## Target minimum direct gap of ZnS (P6_3mc): search over biaxial strain in the (0001) plane

Calculations with r2SCAN in GPAW were used to determine the biaxial strain in the (0001) plane at which the minimum direct gap of ZnS (P6_3mc) reaches 2.756 eV, within 0.004 eV. No settings other than -1.6, -0.8, 0, +0.8 and +1.6 % were considered in the calculations.

The search is started at 0 %, where 2.728 eV is obtained. The value is too low. Since one run does not show which way to go, a second run is made at +1.6 %. It gives 2.549 eV. The last step moved away from the target. A run at −1.6 %, on the other side, gives 2.757 eV. The target 2.756 eV is thereby reached within the tolerance, and no further runs were made.